Cu2WSe2S2 (Fmm2): band gap against pressure

The workflow varies the pressure for Cu2WSe2S2 (Fmm2). It stops when the calculated band gap is within 0.030 eV of 0.851 eV. All runs use r2SCAN+rVV10 in VASP. The calculations start from structures that had already been relaxed with PBE+D3(BJ). The available settings are limited to 0, 2, 4 and 6 GPa.

A first calculation is made at 0 GPa. It returns 1.301 eV. With 4 GPa, the second run gives 0.854 eV. It is chosen because the first run, made at the end of the range, gave a value that is too high. Only one side of the range was left to search. The target of 0.851 eV is reached within the tolerance. The search stops after two runs.